## Selecting one of the crystals that contain tungsten by its maximum zone-centre phonon frequency without LO shift

Target: a maximum zone-centre phonon frequency without LO shift of 1029.06 cm⁻¹, within 30.00 cm⁻¹. Candidates: 15 crystals that contain tungsten. Each is calculated with PET-MAD-S 1.6 in UPET, one at a time.

The table below lists the mean nearest-neighbour distance of each candidate from earlier calculations.

| candidate | structure | mean nearest-neighbour distance (Å) |
|---|---|---|
| WSnO5 | I4mm | 1.85 |
| PtRu2W | Heusler | 2.67 |
| TaWMoN3 | P3m1 | 2.17 |
| Ti4WC2N3 | R3m | 2.12 |
| WMo2N3 | P-3m1 | 2.17 |
| AlIr2W | P4/mmm | 2.64 |
| W2Ge3C5 | I-4m2 | 1.99 |
| NbWO4 | Cmmm | 1.99 |
| W2SiGe3 | Amm2 | 2.65 |
| W3MoO12 | Pmmm | 1.89 |
| TaWSi | P3m1 | 2.58 |
| WMoO5 | I4mm | 1.87 |
| NbW2CN2 | P-6m2 | 2.20 |
| InWO4 | Cmmm | 1.98 |
| TiRu2WO8 | P2/m | 1.94 |

Among crystals that contain tungsten, earlier results link a larger mean nearest-neighbour distance to a lower maximum zone-centre phonon frequency without LO shift in most cases. We use this to choose. A first calculation on W2Ge3C5 gives 761.48 cm⁻¹. This is too low. A crystal with a smaller mean nearest-neighbour distance is next: WSnO5, with 1.85 Å. It gives 1033.29 cm⁻¹. This meets the target of 1029.06 cm⁻¹. The search ends here.